Calculations with MACE-MPA-0 in MACE 0.3.16 are made for one candidate at a time, to find which of 10 crystals of space group P4/mmm has a maximum zone-centre phonon frequency without LO shift of 210 cm⁻¹ within 20 cm⁻¹.

Values of the mean nearest-neighbour distance, obtained in earlier calculations, are given for each candidate in the following table.

```
candidate	mean nearest-neighbour distance (Å)
TaPb2SbO6	2.20
NaNb2AlO6	2.18
La2NiSiS6	2.45
Mg2ZnPd	2.79
NbAu	2.84
Fe2PdRu	2.60
Zn2Co6BN	2.02
LiScNb2O6	2.15
RbHf2GaO6	2.08
KScSn2O6	2.17
```

It is known from earlier results for crystals of space group P4/mmm that the maximum zone-centre phonon frequency without LO shift is mostly lower when the mean nearest-neighbour distance is larger. The search is directed accordingly. RbHf2GaO6 is calculated first and yields 705 cm⁻¹. The value lies above the target. The next candidate, Fe2PdRu, has a larger mean nearest-neighbour distance (2.60 Å) and yields 210 cm⁻¹. With this result, the search is concluded. This crystal meets the target.